To find which of 10 crystals of space group P3m1 that contain lead had a transverse speed of sound of 1.6 km/s (tolerance 0.1 km/s), I calculated the transverse speed of sound candidate by candidate using UPET with PET-OMat-S. The table below lists the mean nearest-neighbour distance of each candidate, taken from earlier calculations.

\begin{tabular}{lr}
\hline
candidate & mean nearest-neighbour distance (Å) \\
\hline
SiGe2Pb3 & 2.755 \\
MgPb2Se2S & 2.890 \\
Ge4SnPb & 2.613 \\
Sn2PbTe2Se & 3.094 \\
Si4PbC5 & 1.917 \\
Si5PbC6 & 1.912 \\
Si3Ge2PbC2 & 2.175 \\
Ge15Pb & 2.521 \\
MgSnPbS3 & 2.801 \\
CdSnPbS3 & 2.855 \\
\hline
\end{tabular}

I relied on a trend seen in earlier results for crystals of space group P3m1 that contain lead: a larger mean nearest-neighbour distance mostly came with a lower transverse speed of sound.

1. I started with Ge4SnPb, which gave 2.1 km/s.
2. Since the value was too high, I went for SiGe2Pb3, with a larger mean nearest-neighbour distance of 2.755 Å. It came out at 1.9 km/s.
3. Joining the last two results with a straight line gave about 2.968 Å for the mean nearest-neighbour distance needed. I picked MgPb2Se2S (2.890 Å), the nearest one left, and got 1.9 km/s.
4. The result was above the target, so the next candidate needed a larger mean nearest-neighbour distance. I chose Sn2PbTe2Se (3.094 Å), which gave 1.4 km/s.

No untried candidate had a mean nearest-neighbour distance between 2.890 Å and 3.094 Å, which is where the results and the search rule placed the crystal we were after. I closed the search at that point. The closest value came from Sn2PbTe2Se, at 1.4 km/s.